# A worked example: setting the density of Zn3TeSeS (P3m1) through the biaxial strain in the (11-20) plane

Our question concerns Zn3TeSeS (P3m1): for which biaxial strain in the (11-20) plane is its density equal to 4.89 g/cm³, within a tolerance of 0.02 g/cm³? We answer it by calculation, using GPAW 26.7.0 with PBE. In the present case, a calculation can be run at -3, -1.5, 0, +1.5 and +3 % only.

Our starting point is −3 %, which gives 5.14 g/cm³. The current value is too high. From physics we expect the following: stretching a crystal usually lowers its density. Following this, we continue with −1.5 % and obtain 5.06 g/cm³. The last two runs define a straight line, which crosses the target at approximately +1.7 %. At the nearest available setting, +1.5 %, we obtain 4.88 g/cm³. The value agrees with the target of 4.89 g/cm³ within the tolerance, which concludes the search after three runs.